## Finding the thickness of a film with (100) faces that gives Sc3In2N5 (C2/m) a target mean nearest-neighbour distance

The target is a mean nearest-neighbour distance of 2.175 Å for Sc3In2N5 (C2/m), with a tolerance of 0.005 Å. We vary the thickness of a film with (100) faces and compute each setting with PET-OMat-S+D3(BJ) in UPET 0.3.1. The setup permits runs at 4.7, 9.3, 14 and 18.6 Å. No intermediate or further settings enter the calculation.

Starting at 14 Å, we find 2.154 Å. Too low. A single run gives no direction, so we add a run at 18.6 Å, which yields 2.175 Å. This lies within the tolerance, and the search ends after two runs.